# Selecting from crystals of two elements by bulk modulus

Our target is a bulk modulus of 82.9 GPa, with a tolerance of 1.0 GPa, somewhere among 9 crystals of two elements. We calculate the candidates one by one with SCAN in GPAW 26.7.0. Earlier calculations have already provided the volume per atom of these candidates. They are listed here.

| candidate | structure | volume per atom (Å³) |
|---|---|---|
| GeS | rock salt | 19.51 |
| InAs | zinc blende | 28.14 |
| ZnSe | zinc blende | 22.46 |
| GaAs | rock salt | 18.84 |
| PbS | rock salt | 26.35 |
| LiBr | rock salt | 20.58 |
| SnS | rock salt | 24.42 |
| ZnTe | zinc blende | 27.94 |
| AlP | wurtzite | 20.47 |

The search is guided by a trend seen in earlier results for crystals of two elements. Those with a larger volume per atom mostly have a lower bulk modulus.

We start with ZnTe, which gives 51.5 GPa.

The result is below the target. We move to a crystal with a smaller volume per atom, LiBr at 20.58 Å³, and obtain 28.8 GPa.

The result for LiBr does not follow the rule of thumb and moves away from the target. We keep in mind that the volume per atom is not the only factor and go on. Since the value is too low, we pick GaAs, whose volume per atom is smaller at 18.84 Å³. The calculation gives 83.4 GPa.

The result for GaAs, 83.4 GPa, lies within the tolerance, so we stop here. It took three runs to reach 82.9 GPa.